The question is at which number of layers the electron affinity of MoSe2 (P6_3/mmc) comes to 4.297 eV, within 0.020 eV. It was answered by calculations with LDA using SIESTA 5.4.2. Calculations can be performed only at the following settings: 1, 2, 3 and 5 layers.

The search was begun at 5 layers, where 4.466 eV was obtained. With the first run placed at the end of the range and its value found to be too high, the settings on one side were excluded. The calculation at 3 layers followed and gave 4.400 eV.

The direction proved correct but the step too small, and a further run at 1 layer gave 4.106 eV. With the target enclosed by the runs at 1 layer and 3 layers, the setting 2 layers was chosen in between. It yielded 4.307 eV. This lies within the tolerance, and the search was ended after four runs.

The calculations described above are collected in the table that follows, in the order in which they were made.

| layers | electron affinity (eV) |
|---|---|
| 5 | 4.466 |
| 3 | 4.400 |
| 1 | 4.106 |
| 2 | 4.307 |